Find one of 12 crystals that contain indium whose transverse speed of sound is 3.330 km/s, within 0.050 km/s. You compute the candidates one after another using PBEsol in the unnamed code.

For each candidate we already know the mean nearest-neighbour distance from previous calculations, as the table shows.

```
candidate          structure  mean nearest-neighbour distance (Å)
Al2In2BiP3              Amm2                                2.474
AlIn3Sb3P                R3m                                2.587
InAuPd2                 P3m1                                2.744
In2Co6CN               Fm-3m                                2.048
InAlSb2                 P3m1                                2.718
InWO3       cubic perovskite                                2.145
In3SbAs2              Cmc2_1                                2.668
In5As3P2                 R3m                                2.581
NaIn3Ag2S6              C2/m                                2.625
In3Rh2                 P-3m1                                2.709
In7Sb6As                 R3m                                2.780
NbMnInCo               F-43m                                2.634
```

The choice follows a trend from earlier results for crystals that contain indium. Where the mean nearest-neighbour distance is larger, the transverse speed of sound is mostly lower. First you compute NbMnInCo and get 3.103 km/s. Too low, so you choose In5As3P2, whose mean nearest-neighbour distance is smaller at 2.581 Å. The calculation gives 2.319 km/s. With In5As3P2, the value moves the wrong way. The mean nearest-neighbour distance does not tell the whole story, so you keep searching. Since the value falls short of the target, InWO3 comes next, with a smaller mean nearest-neighbour distance of 2.145 Å. It gives 3.225 km/s. A linear estimate from the last two results points to a mean nearest-neighbour distance near 2.094 Å. The closest remaining candidate is In2Co6CN (2.048 Å), which yields 3.358 km/s. The value is close enough to 3.330 km/s, so this crystal is the answer.